We want to find the shear strain between [100] and [001] at which the mean nearest-neighbour distance of WMo (Cmmm) comes to 2.725 Å, to within 0.004 Å, and use rev-vdW-DF2 calculations in CP2K for this purpose. It is worth keeping in mind that the runs are limited to a fixed set of settings, namely 0, +1.5, +3 and +4.5 %.

We start at 0 % and obtain 2.732 Å. Since the first run, made at the end of the range, gave a value that was too high, every setting that could lower it lies on the same side. We take +1.5 % next and find 2.712 Å. At this point the target of 2.725 Å is bracketed by the neighbouring settings 0 % and +1.5 %, yet both results still miss the tolerance. The closest result belongs to 0 %, namely 2.732 Å. If we join the two results by a straight line, it crosses the target at about +0.5 %.